# Which of the point defects in crystals that contain arsenic has the change in volume per atom we want

Here the search runs over 11 point defects in crystals that contain arsenic: the aim is a change in volume per atom of 3.08 %, within 0.08 %, and each candidate is calculated on its own with PET-OMat-S in UPET 0.3.1.

Previous calculations supply the distance to the site's neighbours of all the candidates, gathered in the table below.

| candidate | crystal structure | defect | mean distance to neighbours (Å) |
|---|---|---|---|
| Al4In2As5P | P3m1 | Be-doped, cell of 36 atoms | 2.625 |
| Zn2Sn2Sb3As | C2 | Te-doped, cell of 32 atoms | 2.886 |
| In6As3P2N | P3m1 | 16.7% Ge | 2.710 |
| Al2AsP | P3m1 | Se-doped, +1.2% biaxial strain in the (0001) plane, cell of 36 atoms | 2.576 |
| GaIn2As3 | I-4m2 | 25% Cd | 2.657 |
| Al2Ga2SbAs3 | P-4m2 | Se-doped, cell of 32 atoms | 2.589 |
| Ga5As2PN2 | Cm | 10% Si | 1.785 |
| Ga2SbAs | R3m | Ge-doped, cell of 28 atoms | 2.492 |
| Nb4As3P | C2 | C-doped, cell of 32 atoms | 2.398 |
| Ca2Mg4Bi3As | P3m1 | 25% In | 3.284 |
| Al2SbAs | R3m | Zn-doped, cell of 32 atoms | 2.567 |

Looking at earlier results for point defects in crystals that contain arsenic, a larger distance to the site's neighbours generally comes with a larger change in volume per atom. This trend, limited to point defects in crystals that contain arsenic, shapes the search. The search opens with GaIn2As3 with 25% Cd, and the result is -0.69 %. To bring the value up, the next choice has a larger distance to the site's neighbours: Ca2Mg4Bi3As with 25% In, at 3.284 Å, giving 3.09 %. Ca2Mg4Bi3As with 25% In meets the target with 3.09 %, after two runs.